**Mean nearest-neighbour distance across crystals that contain palladium: finding a match to the target**

The search covers 13 crystals that contain palladium, looking for a mean nearest-neighbour distance of 2.55 Å within 0.04 Å, and each candidate is calculated individually with r2SCAN in the unnamed code.

The mean atomic mass is already known for every candidate and is listed below.

```
candidate       structure  mean atomic mass (u)
Li2Pd3SN8            R-3m                    34
Li2Pd2PtSN8          C2/m                    40
Au3Pd              I4/mmm                   174
ZnPd               P4/mmm                    86
Pd2Mo              I4/mmm                   103
AgPdSn             I4/mmm                   111
PdPt3TeO3              Pm                   108
In8CoCuPd2         I4/mmm                   104
Pd2SiGe            Pmc2_1                    78
Pd2Ir2SiGe          P-6m2                   116
Rb2PdC2             P-3m1                    60
NiPd3Ir4Si5Ge3         Pm                    94
Ag3Pd              I4/mmm                   108
```

In earlier results for crystals that contain palladium, those with a higher mean atomic mass have mostly had a larger mean nearest-neighbour distance as well, and this guides the choice here.

1. PdPt3TeO3 was calculated first and gives a mean nearest-neighbour distance of 2.12 Å.
2. Being too low, this calls for a candidate with a mean atomic mass that is higher. Pd2Ir2SiGe, at 116 u, gives 2.52 Å.

That does it: Pd2Ir2SiGe gives 2.52 Å, found in two runs.